I looked for the isotropic strain at which MgSe (rock salt) has a band gap of 2.32 eV, allowing 0.01 eV either way, using r2SCAN in the unnamed plane-wave code. Please keep in mind that the runs are restricted to 0, +0.5, +1, +1.5, +2, +2.5 and +3 %.

I began at 0 %, which gave 2.48 eV. With the extreme setting of the first run giving too high a result, every remaining candidate lay on a single side of it. Of these, +1 % was tried next, and the calculation returned 2.42 eV. A linear estimate from the last two runs places the target at about +2.67 %. I ran the nearest available setting, +2.5 %, and obtained 2.35 eV. Drawing a straight line through the last two results, one arrives at about +3.14 %. The closest setting available is +3 %, and it gave 2.32 eV. As this is within the tolerance, no further runs were needed. The search took four runs in total.